### Setting the volume per atom of In2S3 (R-3c) by strain along [0001] under uniaxial stress

For In2S3 (R-3c), the strain along [0001] under uniaxial stress is varied until the volume per atom lies within 0.01 Å³ of 22.11 Å³. The volume per atom at each setting is calculated with HSE06 in VASP. Runs are available only at -0.75, 0, +0.75 and +1.5 %.

A first calculation at +0.75 % yields 22.20 Å³.

The result so far is too high. Since stretching a crystal usually gives it more volume, the next run uses -0.75 %, which gives 22.04 Å³.

A linear estimate from the last two runs puts the target near -0.09 %. The closest setting available is 0 %, and it yields 22.12 Å³.

The search is complete after three runs, since this value is within the tolerance.